Among 15 crystals that contain arsenic, I searched for one with a band gap within 0.040 eV of 1.014 eV, calculating the candidates one at a time with G0W0@LDA in ABINIT. All calculations start from structures that I relaxed earlier with PBEsol.

The mean atomic mass of each candidate is already known and is listed below.

```
candidate,structure,mean atomic mass (u)
Al2AsP,P-4m2,40
Al2InAsP2,P3m1,51
Al2InAs3,P3m1,66
NaSr2AsI2,P-6m2,88
Al2GaSb2As,Cm,74
GaAs,zinc blende,72
RbSr2AsI2,P-6m2,98
LiZnAs,half-Heusler,49
Ga3AsP2,P3m1,58
CsSr2AsI2,P-6m2,106
BAs,zinc blende,43
KSr2AsCl2,P-6m2,60
CaMg2As2,P-3m1,48
KNaMg2As2,P4mm,43
Al2GaAs3,P3m1,58
```

For crystals that contain arsenic, earlier results indicate that a higher mean atomic mass mostly goes with a smaller value of band gap, and I chose the candidates with this in mind.

1. A first run for NaSr2AsI2 gives 1.410 eV.
2. That is too high, so I turned next to a crystal with a higher mean atomic mass: CsSr2AsI2, whose mean atomic mass is 106 u. It gives 1.050 eV.

This is the crystal sought, with a value that matches 1.014 eV within the tolerance.